Which strain along [010] under uniaxial stress gives ZnCdSeS (Pm) a minimum direct gap of 1.361 eV, to within 0.006 eV? This is determined by calculations with r2SCAN in VASP 6.6.1. No settings other than -2, -1, 0, +1 and +2 % can be run.

The first run, at −2 %, gives 1.321 eV. The value from the first run, taken at a range limit, is under the target. The search continues on the one open side with −1 %, which gives 1.364 eV. That meets the target of 1.361 eV. Search complete. For exactly 1.361 eV, interpolation between the runs gives about −1.07 %.